**Dependence of the maximum zone-centre phonon frequency without LO shift of Sb (R-3m) on biaxial strain in the (0001) plane**

A target maximum zone-centre phonon frequency without LO shift of 135.14 cm⁻¹, with a tolerance of 0.40 cm⁻¹, is set for Sb (R-3m). The required biaxial strain in the (0001) plane is located by calculations with PBEsol in VASP. Runs are possible only at the following settings: 0, +0.75, +1.5 and +2.25 %.

A first run is made at 0 % and gives 137.28 cm⁻¹.

The first run was made at one end of the available settings, and its value was too high. Only settings on one side remain, so +1.5 % was run next. It gave 131.96 cm⁻¹.

From a straight line through the two most recent results, the target is expected near +0.60 %. At +0.75 %, the closest available setting, 135.05 cm⁻¹ is obtained.

This lies within the tolerance of the target, and the search is stopped here.